### The pressure at which NaTaN2 (R-3m) reaches a chosen lattice parameter c

Problem: find the pressure for which the lattice parameter c of NaTaN2 (R-3m) is 16.96 Å, within 0.04 Å. Method: calculations with MACE-MPA-0, carried out in MACE. The available settings are 0, 2.5, 5, 7.5 and 10 GPa, and no other values can be run.

At 0 GPa, the first calculation gives 17.26 Å. It is known that pressure usually shortens the lattice parameters. Since the value so far is too high, this points the search toward 5 GPa, and that setting gives 16.85 Å. From a straight line through the two latest points, the target should be near 3.7 GPa. At 2.5 GPa, the nearest possible setting, we get 17.05 Å. The settings 2.5 GPa and 5 GPa are neighbours, and the target of 16.96 Å lies between their results, but neither result is within the tolerance. The closer of the two is 2.5 GPa, with 17.05 Å. A straight line between the two results reaches the target at about 3.6 GPa.